This section traces a search for the biaxial strain in the (110) plane at which the in-plane stress of NbRh3 (Cu3Au type) equals -20.87 GPa, within 2.00 GPa, based on PBEsol calculations performed in CP2K. No settings other than -3, -1.5, +1.5 and +3 % were considered in the runs.

We begin at +3 %, where the calculation yields 15.76 GPa.

The current value is too high, and the physics offers a clear guide here: more stretching needs more tensile stress. Following this, the search turns to -1.5 %, where the value is -9.44 GPa.

Fitting a straight line to the last two results gives an estimate of about -3.5 %. The nearest available choice is -3 %, where the calculation returns -19.75 GPa.

The value falls within the tolerance, and the search stops here, having used three runs.